One at a time, 9 crystals that contain niobium are calculated with LDA in VASP until one shows a formation energy of −2.942 eV/atom, within 0.100 eV/atom. Earlier calculations provide the mean nearest-neighbour distance for every candidate, as collected in the following table.

| candidate | structure | mean nearest-neighbour distance (Å) |
|---|---|---|
| Ta3Nb4W | Pmmm | 2.7841 |
| TaNbV2O8 | Pm | 1.9193 |
| HfNbCr2Al2C2 | P3m1 | 2.1850 |
| NbAlPb2O6 | P4/mmm | 2.0649 |
| NbTlPb2O6 | Amm2 | 2.0176 |
| Sr2NbSnO6 | P4/mmm | 2.1697 |
| TaNb2VN4 | Pmm2 | 2.1433 |
| ZrHf2Nb3N6 | P3m1 | 2.1995 |
| NbRuN2 | P2/m | 2.0978 |

The choice is guided by earlier results for crystals that contain niobium: in these, a larger mean nearest-neighbour distance mostly comes with a higher formation energy.

Calculated first, HfNbCr2Al2C2 gives −0.377 eV/atom. Since the result is too high, the next candidate has a smaller mean nearest-neighbour distance. This is NbTlPb2O6, at 2.0176 Å, and it gives −1.854 eV/atom. Next, because the value is too high, comes TaNbV2O8, whose mean nearest-neighbour distance of 1.9193 Å is smaller. Its result is −2.916 eV/atom. Since this is within the tolerance of the target value, this crystal is the one that was looked for, found after three runs.